Finding a target density among crystals of space group R-3m

Among 10 crystals of space group R-3m, we want one whose density is 6.49 g/cm³, within 0.30 g/cm³. The density is calculated for each candidate in turn, with r2SCAN in VASP 6.6.1.

We already have the mean atomic mass for all candidates, as shown in the table.

```
candidate	mean atomic mass (u)
Hf3TiN4	79.9
CaZn3O4	37.5
CoCu4	62.6
MgHgO2	64.2
AgBiSe2	118.7
IrMo	144.1
ZrGe5N8	40.5
Ta5Al2C3	99.5
CuW	123.7
K2CaC2O6	21.7
```

For crystals of space group R-3m, earlier results point to a trend: the mean atomic mass and the density mostly rise together. So a higher mean atomic mass suggests a higher density, and we pick accordingly. Starting with Hf3TiN4, we get a density of 12.02 g/cm³. That is too high, so we move to a crystal with a lower mean atomic mass: K2CaC2O6, at 21.7 u. It gives 2.62 g/cm³. Linear estimate from the last two results: a mean atomic mass of about 45.7 u. Among the candidates left, ZrGe5N8 is closest (40.5 u) and gives 6.30 g/cm³. This is the crystal we were looking for, so the search stops after three runs.